For VPt (Pmma), we search for the strain along [001] under uniaxial stress that gives a Fermi velocity of 3.153 ×10⁵ m/s within 0.007 ×10⁵ m/s. The runs use PBEsol in the unnamed code. Calculations are available only at 0, +1.5, +3 and +4.5 %.

We start at 0 %. This gives 3.193 ×10⁵ m/s. The search began at an end of the available settings. That result exceeds the target. The next candidate is +1.5 %, on the only side left. It yields 3.157 ×10⁵ m/s. The tolerance is met, and the search ends here.